Setting pressure to reach a chosen density in CuAu (P4/mmm)

At which pressure does the density of CuAu (P4/mmm) reach 14.837 g/cm³, within 0.030 g/cm³? This is determined here through PET-OMat-S calculations in UPET. Only the settings 0, 1.5, 3, 4.5 and 6 GPa are accessible to the calculations.

The first run, at 0 GPa, gives 14.533 g/cm³. At this stage the result is too low. It is known that pressure raises the density. The search therefore moves to 3 GPa, where the value is 14.833 g/cm³. The target is thereby reached within the tolerance, which ends the search after a total of two runs.